Here we're looking for the share of B replaced by Al that gives BN (zinc blende) a volume per atom of 5.9 Å³, within 0.2 Å³. The calculations are done with rev-vdW-DF2 in CP2K 2026.2. We can only run it at 0, 25, 50, 75 and 100 %, so those are the settings to pick from.

Starting at 100 %, we get 10.6 Å³. Too high on the first try, and that was at the end of the range, so there is nothing further in that direction. We go to 75 %, which comes out at 9.3 Å³. The linear estimate from the last two runs puts the target at about 10 %. At 0 %, the nearest option, we get 6.0 Å³. That's within the tolerance of the target, so we can stop here.

The table below lists every run described so far, in the order it was made.

```
share replaced (%),volume per atom (Å³)
100,10.6
75,9.3
0,6.0
```